**Finding the biaxial strain in its plane at which Sb2S3 (single layer) reaches a given film height**

The question is at which biaxial strain in its plane the film height of Sb2S3 (single layer) reaches 6.58 Å, within 0.01 Å. I answered it with PET-OMat-S calculations in UPET 0.3.1. Runs are possible only at 0, +0.8, +1.6 and +2.4 %.

The first run, at 0 %, gives 6.64 Å. With the first run at the limit of the range giving a value that was too high, every remaining setting lies on one side of it. Next in line was +1.6 %, which gave 6.52 Å. The last two runs give a linear estimate of about +0.80 %. The next run is at +0.8 %, the nearest setting, and gives 6.58 Å. The result is within the tolerance. The search is finished after three runs.